**Crystals that contain barium: selection of a crystal with a given minimum direct gap**

A crystal with a minimum direct gap of 4.448 eV, within a tolerance of 0.200 eV, is sought among 9 crystals that contain barium. Calculations are performed one crystal at a time, with HSE06+D3(BJ) in the unnamed code. Prior to these calculations, the structures had been relaxed using PBE.

The mean atomic mass is known for all candidates, as shown in the table.

```
candidate,mean atomic mass (u)
BaCaSn2O6 (P4/mmm),51.1
BaHfS3 (P6_3/mmc),82.4
BaZrS3 (P6_3/mmc),64.9
BaCaTi2O6 (P4/mmm),36.9
BaCaZr2O6 (P4/mmm),45.6
BaSnS3 (P6_3/mmc),70.4
BaCaHf2O6 (P4/mmm),63.0
BaZrO3 (cubic perovskite),55.3
BaTiO3 (Amm2),46.6
```

The choice of candidates is guided by earlier results for crystals that contain barium, in which a higher mean atomic mass mostly goes with a smaller minimum direct gap.

A first calculation for BaSnS3 gave a minimum direct gap of 1.415 eV.

To bring the value up, the next pick had a lower mean atomic mass. It was BaTiO3, whose mean atomic mass was 46.6 u, and the result was 4.400 eV.

The result lies within the tolerance, and the crystal is taken as the one that was looked for.